The search ran over 11 crystals of four elements, looking for an effective hole mass of 0.36 mₑ within 0.03 mₑ. Candidates were calculated one after another with PBEsol in the unnamed code.

The table below gave the minimum direct gap for every candidate, taken from earlier calculations.

| candidate | minimum direct gap (eV) |
|---|---|
| Al2CuAsTe2 (I-4m2) | 0.826 |
| ScAlInAs3 (Imm2) | 1.132 |
| LuScSi2O7 (C2) | 4.814 |
| Ga2BSbAs2 (P3m1) | 0.704 |
| Mg2Zn2CdSe5 (Imm2) | 1.365 |
| MgSiAsP (I2_12_12_1) | 1.089 |
| Sc4InBP6 (P3m1) | 0.423 |
| Hf3SnPb2O9 (P-3m1) | 2.111 |
| Al3In5As4P4 (Cm) | 0.637 |
| Ag5S4NCl2 (Amm2) | 0.794 |
| Be2GaCuS4 (I-42m) | 2.355 |

We relied on a trend from earlier results for crystals of four elements: a larger minimum direct gap mostly came with a larger effective hole mass.

1. First up was LuScSi2O7. Its effective hole mass was 3.10 mₑ.
2. The value was too high. Next came Ga2BSbAs2, a crystal with a smaller minimum direct gap (0.704 eV), and it gave 0.13 mₑ.
3. From the last two results, a straight line gave about 1.022 eV as the minimum direct gap to aim for. Among the remaining crystals MgSiAsP was closest, at 1.089 eV, and it gave 0.28 mₑ.
4. Going by a straight line through the two latest results, we wanted a minimum direct gap near 1.294 eV. That pointed to Mg2Zn2CdSe5, with 1.365 eV, which gave 0.37 mₑ.

That result met the target, and we were done after four runs.